I want to find the biaxial strain in the (0001) plane at which GaBPN (P-6m2) has a density of 3.66 g/cm³, within 0.02 g/cm³. For this I use PBE+D4 in CP2K. Runs are possible at -2.4, -1.2, 0, +1.2 and +2.4 %, and at no other settings.

The first run, at 0 %, gives 3.58 g/cm³. So far the result is too low, and I know that stretching a crystal usually lowers its density. That points me to −1.2 %. It gives 3.67 g/cm³. This is close enough to the target of 3.66 g/cm³, and the search ends after two runs. For exactly 3.66 g/cm³, interpolation between the runs gives about −1.07 %.